The aim is the pressure giving LuAuGe (P6_3mc) a mean nearest-neighbour distance of 2.697 Å, within 0.005 Å, found by PBEsol calculations in VASP. The computed data cover only the settings 0, 4, 8 and 12 GPa.

Initially, at 8 GPa, the value is 2.659 Å. It is known that pressure usually brings the atoms closer together. As the value obtained so far is too low, 0 GPa is chosen next and yields 2.707 Å. With the target bracketed by 0 GPa and 8 GPa, a run at 4 GPa yields 2.681 Å. No available setting reaches the target of 2.697 Å. The neighbouring settings 0 GPa and 4 GPa give results on either side of it, but neither lies within the tolerance. The closest is 0 GPa, with 2.707 Å, and a straight line between the two results reaches the target at about 1.5 GPa.